Our target is a substitution energy of 1.69 eV, within 0.20 eV, among 11 point defects in crystals that contain tantalum. Candidates are calculated one at a time with SevenNet-0 in SevenNet. Earlier calculations give the change in volume per atom for every candidate, as summarised in the following table.

```
candidate  crystal structure                      defect  change in volume (%)
TiTa2MoC2               P3m1   W-doped, cell of 24 atoms                 −0.58
Ta                       bcc   Y-doped, cell of 32 atoms                  1.52
Ti3Ta2Si3               Ama2  As-doped, cell of 32 atoms                  0.18
TaNbP2                 P-6m2   V-doped, cell of 36 atoms                 −0.71
Ta2Pb2O7               Fd-3m   F-doped, cell of 44 atoms                  0.63
Ta5Si3                I4/mcm  Ge-doped, cell of 32 atoms                  0.27
TaWN2                   Pmm2  Hf-doped, cell of 32 atoms                  0.27
Ba2HfTaO6             P4/mmm   P-doped, cell of 30 atoms                  5.84
LaTa3O9                 C2/m  Cl-doped, cell of 26 atoms                  3.73
TaNb3AsP3                 Cm   O-doped, cell of 24 atoms                 −1.07
Y2TaNbO8                  C2  Br-doped, cell of 24 atoms                  7.68
```

Earlier work on point defects in crystals that contain tantalum shows that their change in volume per atom and substitution energy mostly rise together: a larger change in volume per atom tends to mean a higher substitution energy. This informs our choice. First in line is Hf-doped TaWN2. Its substitution energy is −1.36 eV. The result falls short of the target, which points to a larger change in volume per atom. We therefore take Cl-doped LaTa3O9 (3.73 %) and obtain 2.69 eV. This is too high, so we turn to a crystal with a smaller change in volume per atom: Y-doped Ta, whose change in volume per atom is 1.52 %. It gives 1.76 eV. This is close enough to 1.69 eV to satisfy the tolerance, and we take this crystal as the result.